The goal is a Debye temperature of 373.83 K, with a tolerance of 20.00 K. We go through 17 crystals that contain magnesium one at a time and calculate the Debye temperature with PBE in SIESTA. The table below lists the known mean atomic mass for every candidate.

| candidate | structure | mean atomic mass (u) |
|---|---|---|
| MgCuSn | half-Heusler | 68.85 |
| MgZnO2 | R-3m | 30.42 |
| LaMg | CsCl type | 81.61 |
| NaLiMgC2O6 | R3 | 15.84 |
| MgZnNF | P3m1 | 30.67 |
| MgSc3Ag4 | Im-3m | 73.83 |
| Li2MgHg | P4/mmm | 59.69 |
| MgHfO3 | R32 | 50.16 |
| MgS2 | C2/m | 29.48 |
| Mg3Al | Cu3Au type | 24.97 |
| Mg3Sn | Cu3Au type | 47.91 |
| MgAl | R-3m | 25.64 |
| LuMgZn2 | Heusler | 82.51 |
| Li2MgSn | P4/mmm | 39.22 |
| Mg4SiSnO8 | F-43m | 26.57 |
| Li2MgSb | P4/mmm | 39.99 |
| Mg2Ge | antifluorite | 40.41 |

For crystals that contain magnesium, earlier results indicate that the mean atomic mass and the Debye temperature mostly move in opposite directions. The search therefore picks candidates by their mean atomic mass.

For the first candidate, Mg3Al, the calculation yields a Debye temperature of 424.44 K.

This is too high, so the next candidate has a higher mean atomic mass: MgZnO2, at 30.42 u. It gives 677.67 K.

With MgZnO2, the result moves the wrong way despite the rule of thumb. Other factors besides the mean atomic mass matter, and the search goes on. To bring the result down toward the target, we choose a higher mean atomic mass: LaMg with 81.61 u, giving 242.04 K.

We next calculate MgCuSn, whose mean atomic mass of 68.85 u lies nearest to the estimate of about 66.12 u from a straight line through the last two results. It gives 315.37 K.

A straight line through the last two results puts the target at a mean atomic mass of about 58.68 u. Of the remaining candidates, Li2MgHg comes nearest (59.69 u) and gives 229.69 K.

The result for Li2MgHg moves away from the target, against the rule of thumb, so the mean atomic mass does not decide the outcome alone. The search continues. Since the value is too low, the next choice is Li2MgSb, with a lower mean atomic mass of 39.99 u. The calculation returns 371.49 K.

This crystal is the one the search looks for, so the search ends here.